Aim: find the pressure at which the minimum optical phonon frequency of GaInSb2 (P3m1) reaches 22 cm⁻¹, within 1 cm⁻¹. Calculations with PBEsol in VASP answer this. The available settings are 0, 1.5, 3 and 4.5 GPa. No other setting can be run.

Start at 0 GPa. The run gives 31 cm⁻¹.

Run 1 was at an end of the available range. The value was too high. The search continues on the one remaining side. Setting 3 GPa gives 22 cm⁻¹. This lies within the tolerance. The search is complete after two runs.